Using UPET at the PET-OMat-S level, we searched for the strain along [110] under uniaxial stress giving La3TiAl2O9 (P4/mmm) a volume per atom of 11.41 Å³, within 0.01 Å³. Only -2, -1, 0, +1 and +2 % can be used as settings for the runs.

At −1 % the result is 11.47 Å³.

Stretching a crystal usually gives it more volume, as is well established. With the value too high, the search moves to −2 % and obtains 11.41 Å³. That meets the tolerance, and the search finishes after two runs.